The question is which of 16 crystals that contain titanium has an elastic constant C12 of 84.3 GPa, within 5.0 GPa. The elastic constant C12 is calculated one candidate at a time with MACE-MPA-0+D3(BJ) in MACE 0.3.16. The volume per atom of each candidate is known from earlier calculations. The values are listed below.

```
candidate,volume per atom (Å³)
NaLaTi2O6 (P4/mmm),11.7
Ca2TiSnO6 (Fm-3m),12.4
Sr2TiPbO6 (Fm-3m),13.6
TiSnPb2O6 (Fm-3m),13.0
Hf2TiSnO8 (I-42m),10.9
Ba2TiPbO6 (P4/mmm),14.4
TiNiSi (half-Heusler),13.9
TiNiCl6 (R3),22.9
Ca2TiSnO6 (P4/mmm),12.4
TiPtS4 (P3m1),19.1
TiSn4S10 (P-3m1),21.5
Ba2HfTiO6 (P4/mmm),13.7
CaTiO3 (cubic perovskite),11.5
TiO2 (P3_121),18.7
TiPbSeO2 (P4/mmm),16.2
La2TiBiO6 (R3),16.0
```

Earlier results for crystals that contain titanium show that those with a larger volume per atom mostly have a lower elastic constant C12. This trend guides the choice of candidates.

The calculation for Ca2TiSnO6 (Fm-3m) comes first. It yields 96.0 GPa.

The value is above the target. The next candidate needs a larger volume per atom. Sr2TiPbO6 has 13.6 Å³ and gives 81.1 GPa.

This is the crystal that was looked for. No further candidates need to be checked.